Search for the biaxial strain in the (001) plane that brings the volume per atom of MnBr2 (R-3m) to 26.27 Å³, within 0.04 Å³, using r2SCAN+rVV10 calculations in the unnamed code. Only -0.8, 0, +0.8 and +1.6 % can be run, and nothing else is available.

First run at 0 %: 26.54 Å³. -0.8 % next, because the value is too high and stretching a crystal usually gives it more volume. Result: 26.26 Å³. This is close enough to 26.27 Å³, so the search ends here, after two runs.